**Screening crystals that contain cobalt for a target volume per atom**

One of 13 crystals that contain cobalt is wanted with a volume per atom of 12.52 Å³, within 0.30 Å³. Candidates are calculated one at a time with r2SCAN, using the unnamed code. What is known beforehand is the mean atomic mass of each crystal, listed in the table below.

```
candidate     structure  mean atomic mass (u)
Co3Pt2Si10         R-3m                  56.5
CoWMo2Si8          Immm                  54.9
CoPt3        Cu3Au type                 161.0
Al6CoIr5           Cmmm                  98.5
Co3As             Pm-3n                  62.9
La2Ga5In5Co       I-4m2                  96.9
Cs2NaCoF6          R-3m                  46.2
Al8Fe4Co3Ni       Pm-3m                  42.2
HfCo2Ge2         I4/mmm                  88.3
CoPd5C2              C2                  76.9
CoNiSi4          P4/nmm                  38.3
CoAgSn2          Pmn2_1                 101.1
CoSn             P6/mmm                  88.8
```

For crystals that contain cobalt, previous calculations show that those with a higher mean atomic mass usually also have a larger volume per atom, and the search makes use of this trend.

1. For La2Ga5In5Co, the first crystal tried, the result is 22.97 Å³.
2. That is too high, so the next candidate should have a lower mean atomic mass: CoNiSi4, with 38.3 u. It gives 12.66 Å³.

The result sits close enough to the target to settle the matter, and the search ends with this crystal after two runs.